Finding the biaxial strain in the (010) plane that gives WMo3Se8 (Pmm2) a chosen minimum direct gap

The minimum direct gap of WMo3Se8 (Pmm2) is to reach 1.00 eV within 0.01 eV. The biaxial strain in the (010) plane needed is found by calculations with rev-vdW-DF2 in VASP. The available settings are limited to -1.5, -0.75, 0, +0.75 and +1.5 %.

First run at 0 % gives 1.09 eV.
The value is too high, and the direction is not yet known. A second run at +1.5 % gives 1.18 eV.
The last two runs, joined by a straight line, put the target near −1.50 %. At −1.5 %, the closest setting available: 1.00 eV.
The search is complete after three runs, as this result lies within tolerance.